Matching a wanted density within crystals that contain oxygen

The goal is a density of 6.094 g/cm³, within 0.200 g/cm³, found among 12 crystals that contain oxygen. The density of each candidate is calculated in turn with PBEsol in VASP 6.6.1.

The mean atomic mass of each candidate is known in advance and listed here.

```
candidate,mean atomic mass (u)
Na3GaO3 (C2/m),26.67
Zn3CdSiSnO8 (R3m),41.67
BaGeO3 (P6_3/mmc),51.59
Cs2Al2Sb2O7 (P-3m1),51.95
NaCuO4 (Amm2),25.09
Ba2SrTi3O9 (Amm2),43.32
HfTa3O8 (Cmmm),70.78
TiSnO3 (P4mm),42.91
ScCoO3 (P4mm),30.38
NaSrCO3F (P-6m2),27.09
TaGaO2 (R-3m),70.67
MgMn2O4 (Fddd),28.31
```

In earlier results for crystals that contain oxygen, the density was mostly higher where the mean atomic mass was higher. This helps decide which candidate to try. The search opens with Na3GaO3, whose density is 3.266 g/cm³. That is below the target. A crystal with a higher mean atomic mass should help, so Ba2SrTi3O9 (43.32 u) is next, giving 5.809 g/cm³. The result is too low. We move to BaGeO3, whose mean atomic mass is higher at 51.59 u, and get 6.105 g/cm³. That matches 6.094 g/cm³ within the tolerance, so this is our crystal.